## The biaxial strain in the (111) plane at which AgBr (rock salt) reaches a target volume per atom

Which biaxial strain in the (111) plane yields a volume per atom of 23.427 Å³ (within 0.007 Å³) for AgBr (rock salt)? We answer with AM05 calculations in SIESTA. The set of possible settings consists of -1, -0.5, 0, +0.5 and +1 % and nothing in between.

The search begins at 0 %, which gives 23.509 Å³. We know that stretching a crystal usually gives it more volume. With the current value too high, this points to −0.5 %, which yields 23.469 Å³. The last two runs, joined by a straight line, reach the target near −1.03 %. The run at −1 %, the nearest setting, returns 23.423 Å³. That is close enough to the target 23.427 Å³, and the search ends. It takes three runs in total.

All runs from the steps above appear below, in the order of calculation.

| strain (%) | volume per atom (Å³) |
|---|---|
| 0 | 23.509 |
| −0.5 | 23.469 |
| −1 | 23.423 |